At what biaxial strain in the (0001) plane does WPb2 (P6_222) have a density of states near the Fermi level of 0.564 states/eV per atom, to within 0.006 states/eV per atom? I find out with calculations in VASP, using PBEsol. I can only run calculations at the following settings: -2, -1, 0, +1 and +2 %.

The run at 0 % comes first and gives 0.627 states/eV per atom. The value is above the target. A single run does not tell me the direction, so I try -1 % next and get 0.595 states/eV per atom. On a straight line through the last two runs the target lies at about -2.0 %, so I go to -2 %, the nearest setting on offer. It gives 0.563 states/eV per atom. With this value inside the tolerance, the search is complete after three runs.